Calculations with MACE-MPA-0, run in MACE, were set up to find the strain along [100] under uniaxial stress at which the uniaxial stress of HfNiSi2 (Pmn2_1) reached -2.474 GPa, give or take 0.200 GPa. Only a fixed set of settings was available for the simulations: -1.5, -0.75, +0.75 and +1.5 %.

The search began at +1.5 %, which gave 2.287 GPa.

With the current value too high, the search drew on a basic fact: more stretching needs more tensile stress. Following it, the next run was made at -0.75 % and gave -1.251 GPa.

The last two runs, joined by a straight line, pointed to roughly -1.53 %. At -1.5 %, the closest setting on offer, the result was -2.611 GPa.

The value was within the tolerance of the target, which ended the search after three runs.

The following table gathers the runs described so far, from first to last.

```
strain (%),uniaxial stress (GPa)
1.5,2.287
-0.75,-1.251
-1.5,-2.611
```